The goal is a density of 6.9 g/cm³, with a tolerance of 0.1 g/cm³, among 9 crystals that contain selenium. We work through them one by one with PBEsol calculations in GPAW.

The table gives the mean atomic mass for each candidate, which we have already.

| candidate | structure | mean atomic mass (u) |
|---|---|---|
| Cu4TeSeS2 | P-6m2 | 65.6 |
| Rb2ScInSe4 | I-42m | 80.8 |
| Al3GaTeSeS2 | P1 | 52.7 |
| Zr2Si2SeS | P4mm | 58.3 |
| Ag2SeBr6 | Fm-3m | 86.0 |
| Ge3Te2Se | C2/m | 92.0 |
| SnPbTeSe | Cm | 133.1 |
| SiSeS | P1 | 46.4 |
| Zn3Be3Se5S | P3m1 | 54.2 |

So for crystals that contain selenium, the earlier results suggest a rule: when the mean atomic mass is higher, the density is mostly higher too. We use that to pick candidates.

The first candidate is Ag2SeBr6, which gives 5.3 g/cm³. We're under the target, so the next candidate should have a higher mean atomic mass. SnPbTeSe has 133.1 u, and it comes out at 7.5 g/cm³. Too high. We go to a lower mean atomic mass and take Ge3Te2Se, whose mean atomic mass is 92.0 u. That gives 6.3 g/cm³. So where does that leave us? Going by the results so far and the rule we used to steer the search, the crystal we want should have a mean atomic mass somewhere between 92.0 u and 133.1 u. None of the candidates we haven't tried yet falls in that window. The closest we got was SnPbTeSe, at 7.5 g/cm³, so after three runs this is where the search ends without a match.